## NaInS2 (R-3m): volume per atom against biaxial strain in the (0001) plane

NaInS2 (R-3m): vary biaxial strain in the (0001) plane until the volume per atom is 20.38 Å³ (tolerance 0.04 Å³). Calculated with LDA using GPAW. Runs are available only at 0, +1, +2 and +3 %.

The first calculation, at +1 %, gives 20.15 Å³. Because stretching a crystal usually gives it more volume, a value that is too low calls for a step toward +3 %. Run at +3 %: 20.63 Å³. Estimate by straight line: +2.0 %. Next run at +2 %: 20.39 Å³. This is within the tolerance around the target of 20.38 Å³, so the search ends here after three runs.

Summary of all runs above, oldest first:

| strain (%) | volume per atom (Å³) |
|---|---|
| 1 | 20.15 |
| 3 | 20.63 |
| 2 | 20.39 |